To locate the share of Sb replaced by P at which KMgSb (P4/nmm) attains an entropy at 298 K of 38.0 J/(K·mol of atoms) within 0.4 J/(K·mol of atoms), we performed PET-OMAD-S calculations in UPET at several settings. Only the settings 0, 25, 50, 75 and 100 % are admissible in the runs, which means that the search proceeds over these values alone.

We begin at 100 %, where the calculation yields 31.4 J/(K·mol of atoms).

With the first run placed at the outermost setting and its result below the target, every remaining candidate lies on one side. The next step is 75 %, and it gives 33.9 J/(K·mol of atoms).

A straight line through the last two runs reaches the target at about 34 %. The nearest available setting is 25 %, and there the calculation gives 38.1 J/(K·mol of atoms).

The target of 38.0 J/(K·mol of atoms) is thus met within the tolerance, which concludes the search.